To find at which biaxial strain in the (0001) plane the volume per atom of TaN (WC type) comes to 11.10 Å³, within 0.04 Å³, we ran calculations with PBEsol in VASP. Runs are possible at -2.4, -1.2, 0, +1.2 and +2.4 % and at no other setting.

The first run, at 0 %, gives 10.65 Å³.

So far the result is too low. It is known that stretching a crystal usually gives it more volume, and this points to +2.4 % as the next setting. That run gives 11.08 Å³.

This meets the tolerance, and no further runs are needed.